# Adjusting share of Zn replaced by Mg to reach a target lattice parameter b in Zn2SiGeN4 (P2_1)

At which share of Zn replaced by Mg does Zn2SiGeN4 (P2_1) have a lattice parameter b of 5.0947 Å, to within 0.0020 Å? Calculations with r2SCAN in VASP are used to answer this. For now, the runs are limited to the settings 0, 25, 50, 75 and 100 %.

The first run, at 50 %, gives 5.0874 Å. As the value is below the target and the direction is not yet known, a run at 100 % follows. The result is 5.0649 Å.

The linear estimate through the last two points is about 34 %. At 25 %, the nearest setting available, the result is 5.0950 Å. Here the result falls within the tolerance around the target 5.0947 Å, and the search ends.